A crystal with the wanted formation energy among crystals of four elements

Goal: find which of 11 crystals of four elements has a formation energy of -0.74 eV/atom, within 0.10 eV/atom. We calculate the formation energy one candidate at a time with r2SCAN in the unnamed plane-wave code.

Known beforehand for all candidates, the mean atomic mass is:

```
candidate            mean atomic mass (u)
Sc3Al3Ga2Ni (P-62m)                 45.99
ZrHfTi2N4 (P4/mmm)                  52.68
NaH3SeO5 (Cc)                       18.50
CdHg4Te4Se (R-3m)                  150.41
CaTi2PbO6 (P4/mmm)                  43.90
BaHfAl2O6 (R32)                     46.58
Y3Ga2InN6 (Cm)                      50.42
BaCa3Cl4F4 (I4mm)                   39.61
Ta2NbRuN4 (Pmm2)                    76.49
Sr2ZnBiP (P2_1/m)                   96.11
NaLiBi2O6 (R32)                     54.39
```

For crystals of four elements, earlier results link a higher mean atomic mass to a higher formation energy in most cases. That guides which candidate comes next.

1. We begin the search at NaLiBi2O6, which yields -1.24 eV/atom.
2. The result lies below the target. Next is Ta2NbRuN4, whose mean atomic mass is higher (76.49 u), and it yields -0.80 eV/atom.

The result meets the target of -0.74 eV/atom, so this crystal is the answer.